I search 11 crystals of four elements for an effective electron mass of 0.04 mₑ, within 0.01 mₑ, calculating each candidate in turn with LDA in CP2K. Earlier calculations provide the minimum direct gap for all candidates, as follows.

```
candidate   structure  minimum direct gap (eV)
Zn5PbSe3S3         Cm                    1.475
GaInCdO4          R3m                    0.639
AlB5P3N3         Amm2                    0.407
ScAlGaN3         Imm2                    1.984
Al5SbAs2P2       Imm2                    1.038
ZnCd5SeS5          P2                    0.873
GaInSeS2       Cmc2_1                    1.408
AlGa2InS6          Cm                    1.537
Cd4Te2SeS       P-42m                    0.351
Cd5Te2Se2S       Imm2                    0.349
Bi4NClO4         C2/m                    0.450
```

I choose the next candidate using a trend seen earlier for crystals of four elements: where the minimum direct gap is larger, the effective electron mass is mostly larger as well.

1. My first run is for AlGa2InS6, and the result is 0.18 mₑ.
2. The result is above the target. Next is Al5SbAs2P2, with a smaller minimum direct gap of 1.038 eV, which gives 0.37 mₑ.
3. With Al5SbAs2P2 the result went the wrong way, which shows that the minimum direct gap is not the only factor. I carry on. Since the value is too high, I choose a crystal with a smaller minimum direct gap, namely Cd4Te2SeS at 0.351 eV. Its result is 0.04 mₑ.

The search ends with Cd4Te2SeS, which gives 0.04 mₑ. I needed three runs.